## Screening crystals that contain arsenic for a given band gap

Using HSE06 in VASP, calculate the band gap of 13 crystals that contain arsenic one by one until one comes to 1.318 eV within 0.070 eV. Before these runs the structures were relaxed with a different method, r2SCAN. Before starting, the mean atomic mass of each crystal is available, as follows.

| candidate | structure | mean atomic mass (u) |
|---|---|---|
| Ga6Sb2AsP3 | P3m1 | 69.1 |
| In3As2P | Cmc2_1 | 87.5 |
| MgGeSbAs | Ama2 | 73.4 |
| Al5InSb4As2 | P3m1 | 73.9 |
| Ga2In4As5P | Cm | 83.7 |
| Al4As3P | R3m | 45.5 |
| B3Sb2As | P3m1 | 58.5 |
| In2AgAsTe2 | I-4m2 | 111.3 |
| Ga3AsP2 | I-4m2 | 57.7 |
| Al6As5N | P31m | 45.9 |
| SrCd2As2 | P-3m1 | 92.5 |
| Ag3AsO3 | R3c | 63.8 |
| ZnBeSn2As4 | I-4 | 76.4 |

In earlier results for crystals that contain arsenic, a smaller band gap was mostly found together with a higher mean atomic mass. This steers the choice.

1. Began with Ga3AsP2 and got 2.162 eV.
2. That is above the target. Moved to a higher mean atomic mass with ZnBeSn2As4, at 76.4 u. Result: 1.151 eV.
3. A straight line through the last two results puts the target at a mean atomic mass of about 73.3 u. Nearest of those left is MgGeSbAs, at 73.4 u, and it gives 0.000 eV.
4. This went the wrong way. MgGeSbAs does not follow the rule, so there is more to it than the mean atomic mass. Search continues. Result below target. Next candidate B3Sb2As, whose mean atomic mass of 58.5 u is lower. It gives 1.296 eV.

This crystal meets the target of 1.318 eV. Search ended after four runs.